# The biaxial strain in the (0001) plane at which FeCo4Ni (P3m1) attains a given maximum atomic spin moment

To determine the biaxial strain in the (0001) plane at which FeCo4Ni (P3m1) attains a maximum atomic spin moment of 2.212 μB, within 0.006 μB, a series of PBEsol calculations was carried out in VASP. Calculations are available only at -0.5, 0, +0.5 and +1 %, so the search is confined to these settings.

At 0 %, the initial run yields 2.249 μB. The value is too high, but the direction of the required change is not yet known. A calculation at +0.5 % gives 2.287 μB. A linear estimate based on the two most recent runs places the target near −0.49 %, so the next calculation is made at −0.5 %, the closest available setting. It yields 2.210 μB. That result falls within the tolerance, which brought the search to an end.